Which of 12 crystals of space group Pmm2 has a Young's modulus of 58.8 GPa, to within 10.0 GPa? To answer this, the Young's modulus is calculated candidate by candidate with PET-OMat-S, using UPET. Values of the volume per atom from earlier calculations are available for all candidates and are listed below.

| candidate | volume per atom (Å³) |
|---|---|
| MnCoPdPt | 14.1 |
| La4Mn3FeSi4 | 20.8 |
| Mg3HgSe2S2 | 25.9 |
| MgMnSeS | 24.3 |
| Ni5PdSn2 | 13.6 |
| Fe2PdPt | 13.9 |
| TiNi3Ru3W | 13.1 |
| NiPdPtRu3 | 13.9 |
| NbW3C2N2 | 10.7 |
| In2Co3Pd3Bi2 | 18.7 |
| AlGaSbN | 19.0 |
| MgMnTeSe | 29.5 |

For crystals of space group Pmm2, earlier results indicate that a larger volume per atom mostly comes with a lower Young's modulus, so the next candidate is picked accordingly.

The search starts with NbW3C2N2, whose Young's modulus is calculated to be 575.8 GPa. Because the last result is too high, we move to MgMnTeSe, whose volume per atom of 29.5 Å³ is larger. The calculation yields 33.8 GPa. Since the result lies below the target, we turn to a crystal with a smaller volume per atom, namely Mg3HgSe2S2 at 25.9 Å³. It gives 45.6 GPa. From the last two results on a straight line, the target lies at about 21.9 Å³ in volume per atom. The run on La4Mn3FeSi4 (20.8 Å³) gives 59.7 GPa. The calculation for La4Mn3FeSi4 gives 59.7 GPa, which is within the tolerance, so the search is complete after four runs.